The task is to find a crystal among 10 crystals of space group Amm2 whose band gap is 2.60 eV. A deviation of 0.10 eV is allowed. We calculate one candidate after another with PBE0@PBE in GPAW. Before these calculations, all structures were relaxed with PBEsol. For all candidates, the mean atomic mass is known in advance. It is listed below.

```
candidate   mean atomic mass (u)
RbNbO3                      45.3
LiNbO3                      29.6
Ag5PS4Cl2                   64.1
Sr2ZrGeO6                   43.5
KNbO3                       36.0
Ga2In2AsP3                  67.1
Li4TaAlO6                   27.6
CsPbI3                     144.2
NaNbO3                      32.8
Zn3HgSe2S2                  77.3
```

Earlier data on crystals of space group Amm2 help here. In these, the band gap is mostly smaller where the mean atomic mass is higher. This tells us which candidate to try. The first candidate is Ag5PS4Cl2. Its band gap comes out as 3.34 eV. This is too high. So we pick a crystal with a higher mean atomic mass: Zn3HgSe2S2, with 77.3 u. It gives 2.58 eV. This is the crystal we were looking for. The search stops here.